Among 11 crystals of space group P-3m1, I looked for a volume per atom of 23.66 Å³ to within 0.70 Å³, calculating one candidate at a time with PET-MAD-S 1.6 in UPET 0.3.1.

The mean atomic mass is already known for all candidates, as listed here:

```
candidate   mean atomic mass (u)
CaMg2As2                      48
Pb3Te2Se                     159
Cd2PbSe2S                    104
Cs2ZrF6                       52
SrCaCu2Sb2                    83
SrHfI2                       130
NbGaC2                        47
Ba2ZrHfSe6                   102
YGe2Pb2                      130
Ti3Mo3C2N4                    43
La2S3                         75
```

Earlier results for crystals of space group P-3m1 show that those with a higher mean atomic mass mostly have a larger volume per atom, and I used this to guide my choice. The search opens with Ti3Mo3C2N4, whose volume per atom turns out to be 10.20 Å³. Falling short of the target, I turned to a crystal with a higher mean atomic mass, SrHfI2 at 130 u. It gives 29.61 Å³. Since the value is too high, I chose Ba2ZrHfSe6, with a mean atomic mass of 102 u, which is lower. The result is 28.69 Å³. That is too high, so next comes a crystal with a lower mean atomic mass: La2S3, with 75 u. It gives 27.03 Å³. The result is above the target, so I picked CaMg2As2, whose mean atomic mass is lower at 48 u. It gives 23.32 Å³. This crystal fits the target of 23.66 Å³, and I stopped there after five runs.